The question is at which biaxial strain in its plane the band gap of Hf2Se3S (single layer) reaches 1.241 eV, within 0.030 eV. Calculations with PBEsol in SIESTA provide the answer. The underlying structures are those obtained from an earlier relaxation with PBE. Only the settings 0, +1.5, +3 and +6 % can be examined, as the runs are restricted to these values.

Starting at 0 %, the calculation gives 0.650 eV. With the first run placed at one end of the range of settings and its result too low, the remaining candidates all lay on one side, and the following run, at +3 %, gave 0.986 eV. The straight line connecting the two latest results crosses the target at about +5.3 %, and the nearest available choice, +6 %, gives 1.258 eV. This lies within the tolerance, and the search ended there.